## Finding the share of F replaced by Cl that gives InHF2 (P4/mmm) its wanted mean nearest-neighbour distance

The aim is to find the share of F replaced by Cl at which InHF2 (P4/mmm) attains a mean nearest-neighbour distance of 2.0487 Å, to within 0.0100 Å. Calculations with PBEsol in SIESTA provide the answer. Runs are available at 0, 25, 50, 75 and 100 % and at no other settings.

We begin at 75 % and obtain 2.1628 Å. The first value is too high, but the way down is not yet clear. A run at 50 % gives 2.0978 Å. The linear estimate from the last two runs points to about 31 %. We run the nearest available setting, 25 %, and obtain 2.0448 Å. With this result inside the tolerance, the search concludes.